Which of these 13 crystals of three elements has a density of 6.3 g/cm³, give or take 0.3 g/cm³? We go through them one by one, computing the density with PET-OMAD-S in UPET.

Here is the mean atomic mass for each candidate, known before we start:

```
candidate,structure,mean atomic mass (u)
W2S5O,I4/mmm,68.00
WMo3N2,Pmm2,83.28
LaVO4,I4_1/a,42.31
CaWO4,I4_1/a,47.99
HfWS4,Imma,81.76
Zn3MoN4,Pmn2_1,43.51
V3Rh12Sb,Im-3m,94.34
CdHgP4,F222,72.82
ZnSiO3,R-3,28.29
Ga5As2P3,R3m,59.14
LiInSe2,I-42d,69.93
KMgF3,cubic perovskite,24.08
Ta2AgRu,I4/mmm,142.71
```

For crystals of three elements, earlier results show that the mean atomic mass and the density mostly rise together, with a higher mean atomic mass going along with a higher density, and that guides the search.

The first calculation is for ZnSiO3, and the result is 5.2 g/cm³. Since that is too low, LaVO4, with a higher mean atomic mass of 42.31 u, is next. Result: 5.2 g/cm³. The value is too low. The next choice is therefore CaWO4, which has a higher mean atomic mass of 47.99 u, and its result is 6.2 g/cm³. That matches the target of 6.3 g/cm³, so this is the crystal the search was after.